### The band gap of Zr4HfO10 (Immm) as a function of pressure

At which pressure does the band gap of Zr4HfO10 (Immm) reach 3.951 eV, within 0.006 eV? We answered this with calculations using r2SCAN in the unnamed code. The available runs are restricted to 0, 3, 6 and 12 GPa, and intermediate settings were not computed.

The search began at 0 GPa, where the value is 3.914 eV. With the first run at an extreme setting giving too low a value, there was only one way to go, and 6 GPa was run next, giving 3.982 eV. By a linear estimate from the last two results the target lies near 3.3 GPa, so the next run was at 3 GPa, the closest available, giving 3.949 eV. This is within the tolerance, which ends the search after three runs.

All of these runs are collected in the following table in the order in which they were carried out.

\begin{tabular}{lr}
\hline
pressure (GPa) & band gap (eV) \\
\hline
0 & 3.914 \\
6 & 3.982 \\
3 & 3.949 \\
\hline
\end{tabular}